Goal: find a crystal among 11 crystals that contain tin with a band gap of 0.59 eV ± 0.10 eV. Each candidate gets its own MS2 run in VASP. Earlier calculations give the formation energy of every candidate, listed below.

```
candidate     structure  formation energy (eV/atom)
Ca2SnPI3         P4/mmm                     −1.1054
Pt3Sn        Cu3Au type                     −0.4533
CaGeSn2O6        P4/mmm                     −1.7476
Mg3SnTe2Se2        Pmmm                     −0.8367
Pd3Sn        Cu3Au type                     −0.5887
Sr6SnPbO2         Fm-3m                     −1.5559
TiSnPb2O6         Fm-3m                     −2.0308
Ba2TiSnO6         Fm-3m                     −2.9094
SnO2           fluorite                     −1.6826
GeSnO4            I-4m2                     −1.7505
SiSn3O8            P3m1                     −1.6752
```

Guide for the choice: in earlier results for crystals that contain tin, those with a higher formation energy mostly have a smaller band gap.

Starting with CaGeSn2O6, the calculated band gap is 2.45 eV. That's too high, so next is a crystal with a higher formation energy: Pd3Sn, at −0.5887 eV/atom. It gives 0.00 eV. A linear estimate from the two most recent results suggests a formation energy of approximately −0.8678 eV/atom. The nearest remaining candidate is Mg3SnTe2Se2, with −0.8367 eV/atom, which yields 0.00 eV. That's too low, so next is a crystal with a lower formation energy: Sr6SnPbO2, at −1.5559 eV/atom. It gives 0.00 eV. Too low. Going to a lower formation energy, I picked SnO2 (−1.6826 eV/atom), which gives 0.53 eV. This crystal fits the target of 0.59 eV. The search ends here.